Selecting from crystals of three elements by effective hole mass

The question here is which of 12 crystals of three elements has an effective hole mass of 0.364 mₑ, within 0.050 mₑ. The effective hole mass is calculated one candidate at a time with PBEsol in VASP. For each candidate, the band gap is already known from previous calculations. The values are:

```
candidate         band gap (eV)
Al3InP4 (P-43m)            1.64
Sc3Ga5N8 (I-4m2)           2.10
Zr3SiO8 (P2/m)             2.60
Mg6CdO7 (I4/mmm)           1.44
Li3AgH4 (R-3m)             1.07
Sr3PbTe4 (Pm-3m)           1.31
KAgO2 (P2_1/c)             0.54
Y2Ti2O7 (C2/m)             3.87
La2SeO2 (P-3m1)            2.34
Al5BN6 (P31m)              4.44
Mg5Te4Se (I-4)             2.28
SrAl2C2 (P-3m1)            0.36
```

Since earlier results for crystals of three elements show that a larger band gap mostly goes with a larger effective hole mass, the band gap serves as a guide in this search.

The first candidate is Mg5Te4Se, and its effective hole mass comes out as 0.439 mₑ. This is too high, so a crystal with a smaller band gap is next: Al3InP4, whose band gap is 1.64 eV. It gives 0.352 mₑ. It matches the target of 0.364 mₑ within the tolerance, and the search stops after two runs.